# Finding the share of In replaced by Al that gives In2O3 (R-3c) the wanted transverse speed of sound

Using SevenNet-l3i5 in SevenNet, we look for the share of In replaced by Al at which In2O3 (R-3c) reaches a transverse speed of sound of 4.05 km/s, allowing 0.20 km/s either way. Runs can only be done at the following settings: 0, 25, 50, 75 and 100 %.

The first result, at 100 %, is 6.05 km/s. The first run already used the setting at one end of the range, and the result came out too high. That leaves only the settings on one side, so the next run uses 50 %, which gives 3.92 km/s. That lands within the tolerance, so we are done after two runs. Interpolated between the runs, exactly 4.05 km/s falls at about 53.1 %.